A search by formation energy among crystals of space group P2/m

Question: which of 14 crystals of space group P2/m has a formation energy of -1.1630 eV/atom, within 0.0500 eV/atom? The formation energy is calculated with r2SCAN+rVV10 in VASP 6.6.1, one candidate at a time. Candidates and their known mean atomic mass:

```
candidate	mean atomic mass (u)
HfPdTe4	132.6
TiW3	149.8
ReSnS4	72.2
Sb4Te3Se3	110.7
TaSnTe4	135.0
TlCu7O4	59.4
ReSnTe4	135.9
AlW3	144.6
ScAgI4	110.1
HfPtS4	83.6
Sb4Se3S3	82.0
MoSnTe4	120.8
ZrSnS4	56.4
NbPtSe4	100.6
```

The choice rests on earlier results for crystals of space group P2/m. In these, the mean atomic mass and the formation energy mostly rise together.

The first candidate is NbPtSe4. Its formation energy comes out at -0.5713 eV/atom.

The result is above the target. So the next pick is TlCu7O4, with a lower mean atomic mass of 59.4 u. It gives -0.5136 eV/atom.

The result for TlCu7O4 moved away from the target. This goes against the rule of thumb. So the mean atomic mass is not all that counts. The search goes on. Since the result is too high, the next candidate has a lower mean atomic mass. This is ZrSnS4, with 56.4 u. Its result: -1.1559 eV/atom.

This crystal matches the target -1.1630 eV/atom. The search stops after three runs.